### Searching crystals of space group Pmn2_1 for a target density

The search covers 10 crystals of space group Pmn2_1. The goal is a density of 5.64 g/cm³ within 0.30 g/cm³, calculated for each candidate in turn with rVV10 in the unnamed code.

You start from the known mean atomic masses of the candidates, listed below.

```json
[
  {"candidate": "Ge2BrN", "mean atomic mass (u)": 60},
  {"candidate": "Pb2SeS", "mean atomic mass (u)": 131},
  {"candidate": "SnO", "mean atomic mass (u)": 67},
  {"candidate": "GeSnSe2", "mean atomic mass (u)": 87},
  {"candidate": "TiSnSe4", "mean atomic mass (u)": 80},
  {"candidate": "TaPtSi2", "mean atomic mass (u)": 108},
  {"candidate": "WSe2", "mean atomic mass (u)": 114},
  {"candidate": "HfPtSi2", "mean atomic mass (u)": 107},
  {"candidate": "Sn2SeS", "mean atomic mass (u)": 87},
  {"candidate": "Ge2SeS", "mean atomic mass (u)": 64}
]
```

For crystals of space group Pmn2_1, previous calculations show that mean atomic mass and density mostly rise together. A higher mean atomic mass thus points to a higher density, and we choose accordingly. First you compute HfPtSi2 and get 11.20 g/cm³. Too high, so you choose Ge2BrN, whose mean atomic mass is lower at 60 u. The calculation gives 4.92 g/cm³. From a linear estimate, the target sits at a mean atomic mass of about 65 u. Ge2SeS, with 64 u, is the nearest candidate left and gives 4.51 g/cm³. The result for Ge2SeS moves away from the target, against the rule of thumb, so the mean atomic mass is not all that counts. The search continues. Since the value falls short of the target, TiSnSe4 comes next, with a higher mean atomic mass of 80 u. It gives 5.30 g/cm³. That is too low, so the next candidate has a higher mean atomic mass: GeSnSe2, with 87 u. It gives 5.38 g/cm³. The value is close enough to 5.64 g/cm³, so this crystal is the answer.